The aim is to find the strain along [100] under uniaxial stress at which Al8SiCS2N4 (Amm2) has a volume per atom of 13.670 Å³, within 0.010 Å³. Method: r2SCAN in VASP. Runs are possible only at the following settings: -4.5, -3, -1.5 and 0 %.

The first run, at 0 %, gives 13.761 Å³.

-3 % comes next, because stretching a crystal usually gives it more volume and the value so far is too high. It gives 13.602 Å³.

By a straight line through the last two points, the target lies at about -1.7 %. -1.5 % is the nearest setting and gives 13.672 Å³.

This is within the tolerance of the target, so the search ends.